Matching the volume per atom of Ca3AsN (Pnma) to a target value through the share of As replaced by P

For Ca3AsN (Pnma), the share of As replaced by P giving a volume per atom of 21.314 Å³ (within 0.030 Å³) is determined by a series of PET-MAD-S 1.6 runs in UPET. No settings other than 0, 25, 50, 75 and 100 % were considered in the runs.

The search is started at 50 %, which gives 21.059 Å³. With the value too low and only one run available, the direction is unknown. A second run is therefore made at 25 %, giving 21.184 Å³. The change was in the right direction but too small. A run further on, at 0 %, gives 21.312 Å³. This is within the tolerance, and the search is ended.